Here is the search for a maximum zone-centre phonon frequency without LO shift of 365 cm⁻¹, within 30 cm⁻¹, among 15 crystals of space group P3m1. The maximum zone-centre phonon frequency without LO shift was calculated for one candidate at a time, with MACE-MPA-0+D3(BJ) in MACE 0.3.16.

Earlier calculations already give us the mean nearest-neighbour distance for every candidate, listed here:

\begin{tabular}{lr}
\hline
candidate & mean nearest-neighbour distance (Å) \\
\hline
Sn5Se2S8 & 2.595 \\
Si7SnC8 & 1.900 \\
BeCd3O4 & 1.979 \\
MgBeHg2S4 & 2.344 \\
AlIn3Bi4 & 2.846 \\
GaIn3S4 & 2.492 \\
Al4TeSe2S & 2.464 \\
Ga3In5Se8 & 2.595 \\
ScInN2 & 2.112 \\
GaIn3Te4 & 2.745 \\
LaInTe3 & 2.937 \\
Ga6SbAs5 & 2.473 \\
Mo2TeSeS2 & 2.488 \\
GaIn3Se4 & 2.616 \\
MgZnCd2S4 & 2.436 \\
\hline
\end{tabular}

Within crystals of space group P3m1, earlier results point to a lower maximum zone-centre phonon frequency without LO shift for those with a larger mean nearest-neighbour distance in most cases, so I used that as a guide. The first candidate was GaIn3Se4, with a maximum zone-centre phonon frequency without LO shift of 253 cm⁻¹. Too low, so I moved to a crystal with a smaller mean nearest-neighbour distance, namely Ga6SbAs5 (2.473 Å), which gave 259 cm⁻¹. With the result too low, I turned to MgZnCd2S4, which has a smaller mean nearest-neighbour distance (2.436 Å), and obtained 358 cm⁻¹. So this is the crystal in question, and the search ended after three runs.